### Finding the biaxial strain in the (0001) plane that gives ZrHf2S6 (R-3) the wanted band gap

To find out which biaxial strain in the (0001) plane brought the band gap of ZrHf2S6 (R-3) to 0.759 eV (within 0.007 eV), I did a series of calculations in SIESTA with vdW-DF-cx. The set of settings open to calculation was -1, 0, +1 and +2 %, and nothing else.

I started at 0 %, which gave 0.672 eV. This was too low. With only one result I could not tell which way to move, so the second run was at +1 %, giving 0.717 eV.

Drawing a straight line through the last two results put the target at roughly +1.9 %, so I ran the closest available setting, +2 %. It gave 0.762 eV. With that run inside the tolerance, the search was complete after three runs.